At which strain along [11-20] under uniaxial stress does the band gap of Si (P6_3/mmc) reach 0.51 eV, within 0.02 eV? This is answered here by calculations with r2SCAN in VASP. The data set covers the settings 0, +0.5, +1 and +1.5 % and no others.

Run one is made at 0 %. It gives 0.62 eV. The search began at one boundary of the settings, where the value proved too high. Moving to the only side left, it tries +0.5 % and finds 0.54 eV.

The direction was right but the step too short. A run further on, at +1.5 %, gives 0.38 eV. The results at +0.5 % and +1.5 % bracket the target. A run at +1 %, in between, gives 0.46 eV. Here the target falls in a gap. The results for the neighbouring settings +0.5 % and +1 % lie on either side of 0.51 eV, and neither is within the tolerance. The nearest is +0.5 %, which gives 0.54 eV. A linear estimate between the two places the target at roughly +0.69 %.